Target: a minimum optical phonon frequency of 30.21 cm⁻¹, within 7.00 cm⁻¹, among 11 crystals that contain lanthanum. Candidates are calculated one at a time with PBE+D3(BJ) in CP2K. Previously calculated mean nearest-neighbour distances of the candidates are as follows.

| candidate | structure | mean nearest-neighbour distance (Å) |
|---|---|---|
| LaAgO2 | R-3m | 2.155 |
| LaZnCu | Imm2 | 2.757 |
| LaB2 | I4/mmm | 1.927 |
| LaAlSe3 | I-4m2 | 2.638 |
| LaPb3 | Cu3Au type | 3.477 |
| LaB6 | Pm-3m | 1.848 |
| LaC2 | I4/mmm | 1.736 |
| LaAlS3 | I-4m2 | 2.512 |
| LaCuO2 | R-3m | 1.979 |
| LaInTe3 | P3m1 | 2.951 |
| LaLuO3 | P3m1 | 2.287 |

For crystals that contain lanthanum, earlier results indicate that minimum optical phonon frequencies mostly fall as mean nearest-neighbour distances rise. Candidates are chosen accordingly. The first candidate is LaB6, with a minimum optical phonon frequency of 187.74 cm⁻¹. Above target. LaInTe3, whose mean nearest-neighbour distance is larger at 2.951 Å, gives 19.05 cm⁻¹. By a linear estimate from the last two results, the target lies at about 2.878 Å in mean nearest-neighbour distance. Next is LaZnCu (2.757 Å): 64.38 cm⁻¹. Outcome: no match. Expected mean nearest-neighbour distance: 2.757 Å to 2.951 Å, based on results to date and the rule guiding the search. Untried candidates in this interval: none. Closest: LaInTe3, at 19.05 cm⁻¹. Total: three runs.